Target: mean nearest-neighbour distance of 2.10 Å (tolerance 0.05 Å). Candidates: 14 crystals that contain potassium. Method: MACE-MPA-0, MACE, one candidate per run. Known values of mean atomic mass for all candidates:

| candidate | structure | mean atomic mass (u) |
|---|---|---|
| KNaLa2Ti4O12 | Imm2 | 36.17 |
| KAlTeS | Pmm2 | 56.44 |
| KHf2AlO6 | P4/mmm | 51.91 |
| KLaHf2Se6 | P4/mmm | 100.88 |
| K4TeSe | R-3m | 60.49 |
| K6Si2O7 | P2_1/c | 26.85 |
| KYHf2O6 | Fm-3m | 58.10 |
| CsKBrNO8 | I-4m2 | 32.83 |
| K2Te | Pnma | 68.60 |
| K2SeBr6 | Fm-3m | 70.73 |
| K2Se | antifluorite | 52.39 |
| K2ReI6 | Fm-3m | 113.98 |
| K2MnS2 | Ibam | 39.45 |
| KBaTiNbO6 | F-43m | 41.32 |

Trend used for selection, valid for crystals that contain potassium: a higher mean atomic mass usually goes with a larger mean nearest-neighbour distance, according to earlier results. First calculated: KBaTiNbO6, with a mean nearest-neighbour distance of 2.18 Å. Too high. Next candidate with a lower mean atomic mass: K2MnS2 (39.45 u), result 2.75 Å. The result for K2MnS2 moved away from the target, contrary to the rule of thumb. Mean atomic mass is therefore not the only factor. Since the value is above the target, K6Si2O7 is chosen for its lower mean atomic mass (26.85 u). Result: 2.08 Å. This crystal fits the search, which ends after three runs.